The question is at which pressure the volume per atom of ScAlBi2O6 (P4/mmm) reaches 11.818 Å³, within 0.020 Å³. We answer it with PBE calculations in GPAW. The available runs are at 0, 2, 4 and 6 GPa only.

We start at 0 GPa and get 12.231 Å³. The value so far is too high. Since pressure lowers the volume per atom, the next setting to try is 2 GPa, and it gives 12.087 Å³. A straight line through the last two runs reaches the target at about 5.7 GPa. The nearest available setting is 6 GPa, and it gives 11.824 Å³. The result matches 11.818 Å³ within the tolerance, which ends the search after three runs.